### Cu2SiSeS2 (Imm2): thickness of a film with (010) faces needed for a given mean nearest-neighbour distance

At which thickness of a film with (010) faces does the mean nearest-neighbour distance of Cu2SiSeS2 (Imm2) reach 2.190 Å, within 0.001 Å? PET-MAD-S 1.6 calculations in UPET answer this. The answer is limited to the computed settings, which are 5.5, 11, 16.5 and 22 Å.

At 5.5 Å, the starting point, the result is 2.174 Å. A value below the target at the end of the range leaves only one direction open. The run with 11 Å comes next and gives 2.182 Å.

The change was in the right direction but too small. A run further on, at 16.5 Å, gives 2.190 Å. This value is close enough to 2.190 Å, so no further runs are needed. Total: three runs.